A sequence of runs with HSE06@PBE in GPAW 26.7.0 is carried out to identify the share of P replaced by As at which the band gap of PH4F (P6_3mc) equals 5.909 eV within 0.020 eV. The calculations were carried out on structures that had already been relaxed with PBE+D3(BJ). The settings considered here are restricted to 0, 25, 50, 75 and 100 %.

Starting at 75 %, the calculation gives 5.975 eV. Since the value is too high and the direction of change is not yet known, a second calculation is carried out at 50 %, yielding 6.056 eV.

From a straight line through the two most recent results, the target is expected at about 95 %. The run is made at 100 %, the nearest available setting, and gives 5.907 eV. The required setting is 100 %, for which 5.907 eV is found.

A complete list of the runs, arranged chronologically, is given in the following table.

```
share replaced (%)  band gap (eV)
75                          5.975
50                          6.056
100                         5.907
```